At which biaxial strain in the (001) plane does the effective electron mass of WMo3O12 (Pm) come to 0.978 mₑ, within 0.010 mₑ? We settle this by calculations with rev-vdW-DF2 in Quantum ESPRESSO 7.5. Calculations are available only at the following settings: -0.75, 0, +0.75 and +1.5 %.

At +1.5 %, the first run gives 1.085 mₑ.

Starting at the limit of the range, the first run gave too high a value. The remaining settings all lie on one side of it. Of these, 0 % comes next. Its run gives 0.879 mₑ.

A linear estimate from the last two points puts the target near +0.72 %, so we run at +0.75 %, the closest setting, and obtain 0.975 mₑ.

This is within the tolerance, so the search ends here after three runs.